This search sought the share of P replaced by As giving B2PN (P3m1) a maximum zone-centre vibration frequency of 976.1 cm⁻¹, within 5.0 cm⁻¹. All runs used PET-OMat-S with UPET 0.3.1. Runs were possible only at 0, 33.3, 66.7 and 100 %.

The first run, at 66.7 %, gave 925.4 cm⁻¹. The value was below the target. With a single run the direction was unknown, so a second run followed at 33.3 %, giving 949.0 cm⁻¹. The value approached the target without reaching it, so 0 % was tried next. It returned 979.4 cm⁻¹. The tolerance was met at this point, and the search for 976.1 cm⁻¹ was complete. Between the runs, 976.1 cm⁻¹ itself corresponded to about 3.6 %, by interpolation.

The runs were carried out in the following order.

| share replaced (%) | max. vibration at Γ (cm⁻¹) |
|---|---|
| 66.7 | 925.4 |
| 33.3 | 949.0 |
| 0 | 979.4 |